Finding the pressure at which AlB3N4 (Imm2) reaches a target band gap

We look for the pressure that brings the band gap of AlB3N4 (Imm2) to 2.537 eV (tolerance 0.020 eV), calculating with r2SCAN in VASP 6.6.1. Relaxation of the structures was done separately, with r2SCAN+D3(BJ). The available settings are 0, 1, 2 and 4 GPa, and no others.

We start at 0 GPa and get 2.973 eV. We started at the end of the range, and the result came out too high. That leaves settings on one side only. Next is 1 GPa, which gives 2.838 eV. The last two runs, joined by a straight line, point to about 3.2 GPa. So the next run is at 4 GPa, the nearest setting available, and it gives 2.537 eV. That is within the tolerance, so the search stops here.